For Y2TaAsO8 (Cm), the question is which biaxial strain in the (100) plane yields a density of 6.426 g/cm³, within 0.008 g/cm³. The answer is sought through PET-OMAD-S calculations performed with UPET 0.3.1. Only the settings -3, -2, -1 and 0 % are accessible to the calculations.

At -1 %, the initial calculation yields 6.468 g/cm³. At this stage the result is too high. It is known that stretching a crystal usually lowers its density. The search therefore moves to 0 %, where the value is 6.421 g/cm³. This lies within the tolerance, and the search ends here. Interpolation between the calculated points gives about -0.11 % for a value of exactly 6.426 g/cm³.